**The effective hole mass of crystals that contain tellurium: a search for a given value**

Among 8 crystals that contain tellurium, a crystal with an effective hole mass of 0.854 mₑ within 0.030 mₑ is sought. The candidates are calculated one after another with optB88-vdW in SIESTA 5.4.2. The geometries used here had been obtained beforehand by relaxation with PBE+D3(BJ).

Values of the band gap are available from earlier calculations for all candidates and are collected in the table below.

| candidate | band gap (eV) |
|---|---|
| BiSbTeSe2 (R3m) | 0.396 |
| Ga4TeSeS2 (P3m1) | 0.299 |
| Al4TeSeS2 (P3m1) | 0.514 |
| W3MoTe4Se4 (Cm) | 0.615 |
| WMoTe2Se2 (P-6m2) | 0.410 |
| MoTeSe (P-6m2) | 0.479 |
| BiSbTe2S (R3m) | 0.545 |
| W2TeSe3 (P3m1) | 0.745 |

For crystals that contain tellurium, it is known from earlier results that the effective hole mass is mostly larger where the band gap is larger. This relation served as a guide in the search.

Calculation of WMoTe2Se2 as the first candidate yields 0.653 mₑ.

This result is too low, so a crystal with a larger band gap is taken next: MoTeSe, with a band gap of 0.479 eV. It gives 0.849 mₑ.

This crystal meets the target within the tolerance and is thus the one being looked for.